## Which pressure gives Al2B2AsN3 (R3m) the density we want?

For Al2B2AsN3 (R3m), the aim is a density of 3.992 g/cm³, within 0.005 g/cm³. The question is what pressure gets there, and PBE+D4 calculations in CP2K answer it. Not every setting is open to calculation. Runs can be carried out at 0, 1, 2 and 3 GPa only.

The first run, at 0 GPa, gives 3.917 g/cm³. It is well established that pressure raises the density. Given that the current value is too low, 2 GPa is the natural next choice, and it yields 3.993 g/cm³. With that, the target of 3.992 g/cm³ is met within the tolerance after two runs. For exactly 3.992 g/cm³, interpolation between the runs gives a setting of about 1.97 GPa.